The question is which of 12 crystals that contain lanthanum has a band gap of 2.4 eV, within 0.2 eV. I calculated candidates one at a time using LDA in VASP 6.6.1. The crystal structures were relaxed with PBEsol before these calculations. For each candidate the mean atomic mass is already known and given here.

```
candidate           mean atomic mass (u)
LaYTa2O8 (P2)                       59.8
LaScTa2O8 (Cm)                      56.1
LaNb2InO7 (I-4m2)                   50.1
LaYCo4Au4As4 (Pm)                  110.8
LiLaIn6 (P4/mmm)                   104.3
NaLaO2 (R-3m)                       48.5
La3YFe4O12 (Im-3m)                  46.1
LaGa2 (P6/mmm)                      92.8
LaMnAs (P4/nmm)                     89.6
RbLaS2 (R-3m)                       72.1
KLaS2 (R-3m)                        60.5
La2HfZnO6 (Fm-3m)                   61.8
```

The choice follows a trend seen earlier among crystals that contain lanthanum, where a higher mean atomic mass mostly goes with a smaller band gap. For LaGa2, the first one I calculated, the band gap is 0.0 eV. That is too low, so next is a crystal with a lower mean atomic mass: LaYTa2O8, with 59.8 u. It gives 3.8 eV. By a straight line through the two latest results, the target lies near a mean atomic mass of 72.0 u. So next is RbLaS2, at 72.1 u: 2.4 eV. This crystal fits the target within the tolerance, and I stopped the search after three runs.